This entry seeks the biaxial strain in the (001) plane at which W3MoO12 (P4) has a density of 6.50 g/cm³. A deviation of 0.02 g/cm³ is accepted. The runs use PET-OMAD-S in UPET. The permitted settings are -3, -2, -1 and 0 %. Runs at other settings are not possible.

The search starts at 0 %. The value there is 6.39 g/cm³. The result up to now is too low. The relevant fact is that stretching a crystal usually lowers its density. This points toward −2 %. At −2 % the value is 6.59 g/cm³.

A straight line through the last two runs reaches the target at about −1.1 %. The nearest available setting is −1 %. It gives 6.49 g/cm³. The result matches the target of 6.50 g/cm³ within the tolerance. The search stops after three runs.